## Searching films with (11-20) faces for a target ionisation energy

We screened 16 films with (11-20) faces for an ionisation energy of 11.60 eV, within 0.10 eV, by calculating one candidate at a time with HSE06@PBE in GPAW 26.7.0. The geometries were taken from an earlier relaxation with PBEsol.

The band gap of each candidate, known from earlier calculations, is listed below.

```
candidate          crystal structure                   film  band gap (eV)
LaLuO3(11-20)                   P3m1                  7.5 Å            4.4
AlBP2(11-20)                    P3m1                  7.0 Å            1.9
KTlBr2(11-20)                  P-3m1                  9.0 Å            4.1
NaInSe2(11-20)                  R-3m                  6.0 Å            1.8
Zn4TeSe2S(11-20)                P3m1                  8.0 Å            2.9
GaBN2(11-20)                     R3m                  8.6 Å            3.4
Al2BAs3(11-20)                  P3m1                  3.8 Å            2.3
MgCdS2(11-20)                   P3m1                  6.1 Å            3.6
MgZnCd2S4(11-20)                P3m1                 10.0 Å            3.1
Zn2SeS(11-20)                    R3m                  7.8 Å            3.3
InAlN2(11-20)                    R3m                  8.2 Å            1.9
ZnSiN2(11-20)                    R3m                  9.2 Å            2.6
SrCaF4(11-20)                   R-3m                  5.9 Å            7.3
Na2Li2TeSe(11-20)                R3m                  4.7 Å            3.1
AlGa2N3(11-20)                  P3m1                  7.9 Å            3.0
CsBiF6(11-20)                      –  8 Å, F at the surface            5.6
```

Previous results on films with (11-20) faces showed the band gap and the ionisation energy mostly rising together, those with a larger band gap having a higher ionisation energy. This guided the search.

For InAlN2(11-20), calculated first, the ionisation energy came out as 5.97 eV. The result fell short of the target, so a candidate with a larger band gap was calculated next. For CsBiF6(11-20), with 5.6 eV, the result was 11.55 eV. This crystal was accordingly the one sought, and no further candidates were examined after two runs.